This search looks for a crystal with an elastic constant C44 of 44.2 GPa, within 4.0 GPa, among 10 crystals with the Heusler structure. The elastic constant C44 is calculated with PET-OMAD-S in UPET, one candidate at a time. Each candidate has a mean nearest-neighbour distance from earlier calculations. These values are collected in the following table.

```json
[
  {"candidate": "YInCu2", "mean nearest-neighbour distance (Å)": 2.831},
  {"candidate": "TaGaNi2", "mean nearest-neighbour distance (Å)": 2.557},
  {"candidate": "LiAl2Pd", "mean nearest-neighbour distance (Å)": 2.619},
  {"candidate": "MgInSn2", "mean nearest-neighbour distance (Å)": 3.182},
  {"candidate": "LiCu2Si", "mean nearest-neighbour distance (Å)": 2.460},
  {"candidate": "ZrGaNi2", "mean nearest-neighbour distance (Å)": 2.612},
  {"candidate": "NbAlRu2", "mean nearest-neighbour distance (Å)": 2.651},
  {"candidate": "NbWMo2", "mean nearest-neighbour distance (Å)": 2.742},
  {"candidate": "LiZn2Rh", "mean nearest-neighbour distance (Å)": 2.569},
  {"candidate": "AlCu2Ru", "mean nearest-neighbour distance (Å)": 2.530}
]
```

Among crystals with the Heusler structure, a larger mean nearest-neighbour distance mostly goes with a lower elastic constant C44. The search uses this to choose the next candidate.

NbAlRu2 is calculated first. It gives 123.4 GPa.

This result is too high. The next candidate therefore has a larger mean nearest-neighbour distance. It is MgInSn2, with a mean nearest-neighbour distance of 3.182 Å. Its result is 11.1 GPa.

The target is higher than this result. The next choice is YInCu2, whose mean nearest-neighbour distance is smaller, at 2.831 Å. It gives 43.8 GPa.

Its result matches the target of 44.2 GPa within the tolerance. This crystal is the one sought.